**Ba3Ti2SnO9 (P4/mmm): lattice parameter c controlled by pressure**

For Ba3Ti2SnO9 (P4/mmm), the pressure is sought at which the lattice parameter c equals 11.7829 Å within 0.0300 Å. All runs use rigid-ion Morse in LAMMPS. Of all possible settings, only 0, 4, 8 and 16 GPa are covered by calculations.

Starting at 0 GPa yields 12.0456 Å.

At this point the value is too high. From physics, pressure usually shortens the lattice parameters, so 8 GPa comes next, with a result of 11.8727 Å.

On a straight line through the previous two results the target falls at about 12.2 GPa. Running at 16 GPa, the nearest setting, gives 11.7316 Å.

No setting meets the target. Neighbouring settings 8 GPa and 16 GPa give results on either side of 11.7829 Å, both outside the tolerance. Of the two, 16 GPa comes closest with 11.7316 Å, and a linear interpolation places the target at about 13.1 GPa.